### Controlling the volume per atom of GaN (zinc blende) through the biaxial strain in the plane normal to [111]

To locate the biaxial strain in the plane normal to [111] giving a volume per atom of 11.22 Å³ (within 0.02 Å³) for GaN (zinc blende), a series of r2SCAN calculations was run in the unnamed code. The grid of settings comprised -2.5, -2.08, -1.67, -1.25, -0.83, -0.42 and 0 % only.

The search began at 0 %, where the value was 11.37 Å³. The run so far had given a value that was too high. The next setting, -0.42 %, was taken on the side indicated because stretching a crystal usually gives it more volume. It yielded 11.30 Å³.

According to a linear estimate based on the last two runs, the target lay at about -0.90 %. The next run was therefore made at -0.83 %, giving 11.23 Å³. This agreed with the target of 11.22 Å³ within the tolerance, and no more runs were needed after three runs.

For reference, the runs were collected in the table below, arranged in the sequence in which they were made.

| strain (%) | volume per atom (Å³) |
|---|---|
| 0 | 11.37 |
| -0.42 | 11.30 |
| -0.83 | 11.23 |